Goal: an effective hole mass of 0.321 mₑ, within 0.030 mₑ, among 15 crystals that contain arsenic. Candidates are calculated singly with r2SCAN in VASP.

Before the search, the band gap of each candidate is known from previous calculations, as listed below.

<table>
<tr><th>candidate</th><th>band gap (eV)</th></tr>
<tr><td>Al3SbAsP (Pmm2)</td><td>1.0</td></tr>
<tr><td>GaBAs2 (P-4m2)</td><td>0.8</td></tr>
<tr><td>Ga2InAsP2 (Cc)</td><td>1.3</td></tr>
<tr><td>Al3SbAs2 (I-4m2)</td><td>1.5</td></tr>
<tr><td>In2CdSnAs2P2 (Fmm2)</td><td>0.4</td></tr>
<tr><td>ZnGeAs2 (I-42d)</td><td>0.6</td></tr>
<tr><td>TiIrAs (half-Heusler)</td><td>1.1</td></tr>
<tr><td>K3Cu3As2 (R-3m)</td><td>1.5</td></tr>
<tr><td>AlGaIn3As5 (R3m)</td><td>0.3</td></tr>
<tr><td>Al4As3P (P-43m)</td><td>1.7</td></tr>
<tr><td>AlIn7AsP7 (Pm)</td><td>1.1</td></tr>
<tr><td>Al5InAs5P (Pm)</td><td>1.5</td></tr>
<tr><td>Al4Ga2As3P2N (Cm)</td><td>0.4</td></tr>
<tr><td>K4CdAs2 (R-3m)</td><td>1.0</td></tr>
<tr><td>Al3CuAs2S2 (P-4m2)</td><td>1.6</td></tr>
</table>

Guide for the search: in earlier results for crystals that contain arsenic, a larger band gap mostly came with a larger effective hole mass. Starting with ZnGeAs2, the effective hole mass comes out as 0.090 mₑ. Too low, so we move to a larger band gap. For GaBAs2, with 0.8 eV, the result is 0.172 mₑ. The value falls short of the target. A crystal with a larger band gap is next, Al3SbAsP with 1.0 eV, and it gives 0.319 mₑ. That meets the tolerance. The search ends here after three runs.